The minimum direct gap of W2SeS3 (P3m1) and the biaxial strain in the (0001) plane needed to hit the target

My goal was a minimum direct gap of 1.147 eV for W2SeS3 (P3m1), within 0.030 eV, by adjusting the biaxial strain in the (0001) plane. I did the calculations in GPAW at the PBE+D3(BJ) level. Runs are possible only at -2.4, -1.2, 0, +1.2 and +2.4 %.

I began with -2.4 %, which gave 1.805 eV. The value from my first run was too high, and that run had used the last setting available in that direction. That left one side only, so I tried -1.2 % and got 1.632 eV. Following a straight line through the last two results, I expected the target near +2.2 %. So I tried +2.4 %, the nearest setting, and got 1.134 eV. That falls within the tolerance, so I did not need further runs. It took three runs in all.